# Matching a set formation energy within crystals that contain silicon

This section looks for a crystal among 11 crystals that contain silicon whose formation energy is -2.6951 eV/atom, within 0.0900 eV/atom. Candidates are calculated one after another with PBE in Quantum ESPRESSO. Each candidate's volume per atom comes from earlier calculations and is shown in the following table.

```
candidate	volume per atom (Å³)
TiSiO4 (P-42_1m)	9.32
Pd6Si2Ge (P-62m)	14.80
ZrHf2TiCu4Si8 (I4mm)	15.04
MgSiO3 (C2/c)	11.18
ZrSiO4 (P-4m2)	10.53
Ni2Pd4SiGe2 (Pm)	14.27
LaRhSi3 (I4mm)	18.15
Zr2HfTiSi4 (Pm)	16.95
ZrSi3O8 (C222)	10.17
In2Si2O7 (C2/m)	12.35
VNiSi (half-Heusler)	13.73
```

For crystals that contain silicon, earlier results suggest that the formation energy is mostly higher where the volume per atom is larger. Candidates are chosen with this in mind. First in line is ZrHf2TiCu4Si8, with a formation energy of -0.4682 eV/atom. Too high. The search turns to TiSiO4, whose volume per atom of 9.32 Å³ is smaller, and finds -2.7412 eV/atom. This crystal is the one that was looked for, found after two runs.